## Thickness of a film with (11-20) faces as a handle on the surface energy of InAlN2 (R3m)

At which thickness of a film with (11-20) faces does the surface energy of InAlN2 (R3m) reach 1.580 J/m², to within 0.002 J/m²? We answer this with PBEsol calculations in Quantum ESPRESSO 7.5. Runs are possible only at the following settings: 5, 6.6, 8.3 and 9.9 Å.

At 9.9 Å, the first result is 1.539 J/m². An extreme setting was used first, and the result was too low. The remaining candidates all lie on one side of it. Next is 8.3 Å, with a result of 1.575 J/m².

Still short of the target, so we move on to 6.6 Å, which gives 1.580 J/m². That is close enough to the target of 1.580 J/m², and the search stops.